To find a crystal with a density of 5.945 g/cm³, within 0.100 g/cm³, among 11 crystals that contain selenium, we calculate the density of the candidates one by one, with PET-OMAD-S in UPET. The table below lists the known mean atomic mass of each candidate.

```
candidate     structure  mean atomic mass (u)
CdCu2SnTeSe3       Ama2                 90.34
Zn3Te2Se         I4/mmm                 88.39
Sn2Se6C            C222                 80.36
Mg4PbSe2S3         I4mm                 55.85
WSe3             P4/mbm                105.19
Hg6Te3SeS2         Pmmm                144.12
HgSe2C2              Pc                 76.51
MgZn3TeSe2S          Pm                 67.26
MgCd3Se2S2           Cm                 72.95
Hg4Te2SeS           R3m                146.07
ZnWSe4             Pnc2                 94.18
```

Earlier results for crystals that contain selenium show that those with a higher mean atomic mass mostly have a higher density, and this guides the choice.

First we calculate Hg4Te2SeS and obtain 7.888 g/cm³. That is too high, so we turn to a crystal with a lower mean atomic mass: ZnWSe4, whose mean atomic mass is 94.18 u. It gives 7.553 g/cm³. Since the value is too high, we pick a candidate with a lower mean atomic mass. That is MgZn3TeSe2S, at 67.26 u, which yields 4.685 g/cm³. The straight line through the two most recent results meets the target at a mean atomic mass near 79.09 u. So Sn2Se6C is next, at 80.36 u, and it gives 4.051 g/cm³. The result for Sn2Se6C went against the rule of thumb, away from the target. This shows the mean atomic mass is not the whole story, and the search continues. Since the value is too low, we pick a candidate with a higher mean atomic mass. That is CdCu2SnTeSe3, at 90.34 u, which yields 5.924 g/cm³. This crystal satisfies the requirement, and we can stop after five runs.